This section describes a search: at which thickness of a film with (110) faces does the mean nearest-neighbour distance of AlAs (zinc blende) come to 2.458 Å, within 0.003 Å? The calculations were done with PBE, using GPAW 26.7.0. Keep in mind that calculations can be run only at 4.1, 8.1, 12.2 and 16.2 Å, so the answer has to be one of these settings.

At 16.2 Å, the first calculation gives 2.470 Å. Because the first run already sat at the end of the range and came out too high, every remaining setting lies on one side of it. We therefore continued with 8.1 Å and obtained 2.458 Å. This is within the tolerance, so the search ends here.